The aim is to find the biaxial strain in the (100) plane at which the strain normal to the plane of Ti2NbCN2 (Amm2) reaches 0.388 %, to within 0.040 %. This is answered with r2SCAN calculations in VASP. The available runs are restricted to -1, -0.5, +0.5 and +1 %.

At +0.5 %, the starting point, the result is -0.178 %. The value so far is too low. Since a crystal that is stretched in a plane usually gets thinner across it, the next setting lies on the side this indicates, and -0.5 % gives 0.194 %. A straight line through the last two runs reaches the target at about -1.02 %. The nearest available setting is -1 %, which gives 0.382 %. The target is reached to within tolerance, and the search ends.

The runs described above are listed in the table below in the order in which they were carried out.

<table>
<tr><th>strain (%)</th><th>normal strain (%)</th></tr>
<tr><td>0.5</td><td>-0.178</td></tr>
<tr><td>-0.5</td><td>0.194</td></tr>
<tr><td>-1</td><td>0.382</td></tr>
</table>